We search 13 crystals that contain germanium for a formation energy of -1.48 eV/atom, within 0.07 eV/atom, calculating one candidate at a time with PBE+U in VASP.

The table gives the mean atomic mass of each candidate, which we know from the start:

```
candidate     structure  mean atomic mass (u)
EuRh3Ge2           Imma                 101.0
EuNi3Ge2         P6/mmm                  78.9
Eu3Pd4Si2Ge2       Immm                  98.5
CrGe2Sn7O20        C2/m                  44.9
FeAgGeO4         P6_222                  42.9
LiMnGeO4         P2_1/m                  28.4
BaMnGe2O7          Cmcm                  40.9
Gd2Ni3Ge5          Ibam                  85.4
Sr3Cr2Ge4O14         P1                  38.3
Eu3Pd4Ge4         I-43m                 106.6
EuHf3Mn4Ge4          Pm                  99.8
CoAu2GeO4            Pc                  73.7
EuIrGe             Pnma                 138.9
```

We lean on a trend from earlier results. In crystals that contain germanium, the ones with a higher mean atomic mass mostly show a higher formation energy, and that tells us where to look.

The first candidate is Eu3Pd4Si2Ge2, which gives -0.73 eV/atom.

Since we're above the target, we try CoAu2GeO4, with its lower mean atomic mass of 73.7 u. It gives -1.07 eV/atom.

If we draw a straight line through the last two points, the target sits near a mean atomic mass of 43.8 u. The closest remaining candidate is FeAgGeO4, at 42.9 u, and it gives -1.50 eV/atom.

This crystal fits -1.48 eV/atom, and the search ends here after three runs.